For TiNbAlC (P-6m2), find the biaxial strain in the (0001) plane at which the volume per atom comes to 14.367 Å³ within 0.020 Å³. Each run is a calculation with optB88-vdW in VASP. At settings other than -1, -0.5, 0, +0.5 and +1 %, no runs are possible.

At -1 %, the first run gives 14.126 Å³. Here the value is too low. It is known that stretching a crystal usually gives it more volume, so -0.5 % is chosen next. The run gives 14.221 Å³.

Next comes +0.5 %, the available setting nearest to +0.27 %, where a straight line through the last two runs reaches the target. It gives 14.409 Å³. Since the target falls between the values at -0.5 % and +0.5 %, 0 % is tried, giving 14.316 Å³. The target of 14.367 Å³ lies between the results for 0 % and +0.5 %, which are neighbouring settings, but neither result is within the tolerance. The closest is +0.5 %, with 14.409 Å³. A straight line between the two results reaches the target at about +0.27 %.

The table below collects every run from the steps above, in the order they were carried out.

\begin{tabular}{lr}
\hline
strain (\%) & volume per atom (Å³) \\
\hline
-1 & 14.126 \\
-0.5 & 14.221 \\
0.5 & 14.409 \\
0 & 14.316 \\
\hline
\end{tabular}